### Finding the thickness of a film with (001) faces at which Na4ZnCdS4 (I222) reaches a given electron affinity

The task is to determine at which thickness of a film with (001) faces the electron affinity of Na4ZnCdS4 (I222) comes to 2.726 eV within 0.006 eV. Each run is a PBEsol calculation in GPAW 26.7.0. Only the settings 5.4, 10.9, 16.3 and 21.8 Å are open to calculation, so the search proceeds over this list alone.

We begin at 10.9 Å and obtain 2.695 eV. We are below the target and do not yet know the direction to move in, so we calculate at 21.8 Å as well and get 2.739 eV. Since the target falls between the values at 10.9 Å and 21.8 Å, we try 16.3 Å, a setting in between, and obtain 2.724 eV. This falls within the tolerance, and with it the search ends after three runs in all.